Adjustment of biaxial strain in its plane to reach a specified film height for Sb2Te2Se (single layer)

This search addresses the biaxial strain in its plane at which Sb2Te2Se (single layer) attains a film height of 7.045 Å (tolerance 0.006 Å), using GPAW 26.7.0 at the PBEsol level. The accessible settings were limited to -0.5, 0, +0.5 and +1 %, and no intermediate values were considered.

The search is started at 0 %, where 7.009 Å is obtained.

The result is too low. Since a single run does not indicate which direction to take, a further calculation at +1 % is made, yielding 6.935 Å.

A linear estimate from the last two runs places the target near -0.49 %, so the closest available setting, -0.5 %, is used next and yields 7.046 Å.

This result is within the tolerance, so the search was concluded.